The question is simple: for which biaxial strain in the (001) plane does the volume per atom of Cu3Au (Cu3Au type) come to 13.32 Å³, within a margin of 0.01 Å³? Calculations with PET-OMat-S in UPET 0.3.1 supply the answer. The calculations can only be run at a fixed set of settings, however: -1.6, -0.8, 0, +0.8 and +1.6 %.

Starting at 0 %, we obtain 13.38 Å³. Because stretching a crystal usually gives it more volume, a value that is too high points towards −0.8 %. Running that setting yields 13.32 Å³. That lies within the tolerance, and no further runs are needed.